**Tuning the maximum zone-centre phonon frequency without LO shift of ZrRuN2 (R-3m) through the biaxial strain in the (0001) plane**

Which biaxial strain in the (0001) plane gives ZrRuN2 (R-3m) a maximum zone-centre phonon frequency without LO shift of 584.4 cm⁻¹? A result within 3.0 cm⁻¹ counts as a hit. Runs are made with PBE in VASP 6.6.1. Settings in between cannot be run. The allowed settings are -2, -1, 0, +1 and +2 %.

A first run at +1 % gives 556.9 cm⁻¹. The value falls short of the target. A second run is needed to see the trend. At -1 % we get 584.9 cm⁻¹. This result matches 584.4 cm⁻¹ within the tolerance. So the search is complete. Interpolation gives a finer answer. Exactly 584.4 cm⁻¹ would need about -0.96 %.